To find the pressure that gives MgZnO2 (P-4m2) a volume per atom of 11.8 Å³ within 0.1 Å³, I ran PBEsol calculations in VASP. The available settings for runs are 0, 5, 10 and 15 GPa, and no others.

Run one, at 15 GPa: 10.1 Å³. The value so far is too low. Since pressure lowers the volume per atom, the next run was 10 GPa, which gave 11.1 Å³.

Drawing a straight line through the last two results puts the target near 6.5 GPa. I ran the nearest setting, 5 GPa, and got 11.4 Å³. A straight line through the last two runs reaches the target at about −1.7 GPa. The nearest available setting is 0 GPa, which gives 11.8 Å³. That is close enough to 11.8 Å³, so no further runs are needed.